For Se (P3_121), we are looking for the strain along [11-20] under uniaxial stress that gives a band gap of 0.495 eV within 0.007 eV. Each run is a PBE+D3(BJ) calculation in GPAW. The available settings are -2, -1, 0, +1 and +2 %, and nothing in between can be run.

First up is the run at 0 %, which gives 0.422 eV. That is too low, and one run doesn't tell us which way to go, so we tried +1 % next. It gives 0.461 eV.

Drawing a straight line through the last two results puts the target near +1.9 %. We ran the closest available setting, +2 %, and got 0.493 eV. That is within the tolerance, so the search ends here after three runs.